# Selecting one of the crystals of four elements by effective hole mass

The aim was to find, among 10 crystals of four elements, one whose effective hole mass is 0.408 mₑ to within 0.070 mₑ. I used mBJ in VASP and calculated one candidate at a time. I had relaxed the crystal structures with r2SCAN before these calculations. For each candidate, the minimum direct gap is already known from earlier calculations. I collect these values in the following table.

```
candidate	minimum direct gap (eV)
Si5Ge2PbC4 (R3)	0.7
CaAlSbO (P6_3mc)	2.5
KScZr2O6 (Amm2)	4.8
CaTi2PbO6 (P4/mmm)	2.3
Sr3HfTi2O9 (P-3m1)	3.5
Hf2GeSnO8 (Cmmm)	3.7
ZrSnPb2O6 (Cm)	3.5
AgHgSbS3 (Cc)	1.8
MgSc4ZnSe8 (F-43m)	1.4
LuGe3H3O6 (R3m)	3.2
```

For crystals of four elements, earlier results indicate that a larger minimum direct gap mostly goes with a larger effective hole mass, and I chose the candidates with this in mind. A first run for LuGe3H3O6 gives 3.652 mₑ. That is too high, so I turned next to a crystal with a smaller minimum direct gap: Si5Ge2PbC4, whose minimum direct gap is 0.7 eV. It gives 0.436 mₑ. So this is the crystal that the search was meant to find, reached after two runs.